Target mean nearest-neighbour distance of CuO2 (Cmcm): search over the pressure

The aim is to find the pressure at which the mean nearest-neighbour distance of CuO2 (Cmcm) reaches 1.89 Å within 0.01 Å. Each run uses LDA in SIESTA 5.4.2. Only the settings 0, 5, 10 and 20 GPa are available for calculation.

The search starts at 10 GPa, which gives 1.91 Å.
The search has so far given a value that is too high. We used the fact that pressure usually brings the atoms closer together to choose the next setting. That setting is 20 GPa. The result is 1.89 Å.
This is within the tolerance. The search is complete.